For PtIrO4 (Cmmm), the strain along [100] under uniaxial stress is sought at which the transverse strain equals -0.15 % to within 0.03 %. The calculations employ MACE-MPA-0 and were run in MACE. Only the settings -2, -1, +1 and +2 % are open to calculation in the present work.

The initial run was made at -1 % and produced 0.16 %. It is established that a crystal that is stretched in one direction usually shrinks across it. Given that the value so far is too high, the next setting to examine is +2 %, and its result is -0.32 %. A linear estimate from the last two results places the target at about +0.9 %. The run was made at +1 %, the closest setting available, and yielded -0.16 %. This value agrees with the target of -0.15 % within the tolerance, and the search ends here.

For reference, all runs reported so far are summarised in the table below, in order of execution.

| strain (%) | transverse strain (%) |
|---|---|
| -1 | 0.16 |
| 2 | -0.32 |
| 1 | -0.16 |